## Finding the biaxial strain in the plane normal to [001] that gives Al2CdS4 (I-4) a chosen band gap

The task is to find the biaxial strain in the plane normal to [001] at which Al2CdS4 (I-4) has a band gap of 2.71 eV, within 0.01 eV, using PBEsol in the unnamed plane-wave code. Calculations are available only at 0, +0.75, +1.5, +2.25 and +3 %.

The search starts at 0 %, which gives 2.82 eV. At the first setting, which lies at one end of those available, the value is too high. It follows that the next candidate is +0.75 %. This run gives 2.76 eV.

The last two runs, joined by a straight line, point to about +1.37 %. At +1.5 %, the nearest available setting, the value is 2.71 eV. This meets the target of 2.71 eV within the tolerance after three runs.

All runs described above are collected here in order.

| strain (%) | band gap (eV) |
|---|---|
| 0 | 2.82 |
| 0.75 | 2.76 |
| 1.5 | 2.71 |